The target is a mean nearest-neighbour distance of 2.129 Å (within 0.001 Å) for Ti2Nb2CN3 (Pmmm). Calculations with PET-OMAD-S in UPET locate the required biaxial strain in the (100) plane. Runs are available at -1, 0, +1 and +2 % and at no intermediate values.

Starting from +2 %, the result is 2.157 Å.

At this stage the result is too high. It is known that stretching a crystal usually moves its atoms apart. The search therefore moves to 0 %, which yields 2.142 Å.

A straight line through the last two runs reaches the target near -1.7 %. The nearest available setting, -1 %, gives 2.129 Å.

The result agrees with the target of 2.129 Å within the tolerance, and the search is complete.